We searched for the biaxial strain in the (0001) plane that gave WSeS (P-6m2) a minimum direct gap of 1.187 eV, within 0.020 eV. The calculations used vdW-DF-cx in SIESTA. Runs were possible only at -3, -2, -1 and 0 %.

We started at 0 %. The result was 1.047 eV.

The first run had used the setting at one end of the range. Its result was too low. Only settings on one side were left. The next was -1 %. It gave 1.199 eV.

The target of 1.187 eV was met at -1 %, with 1.199 eV. That took two runs.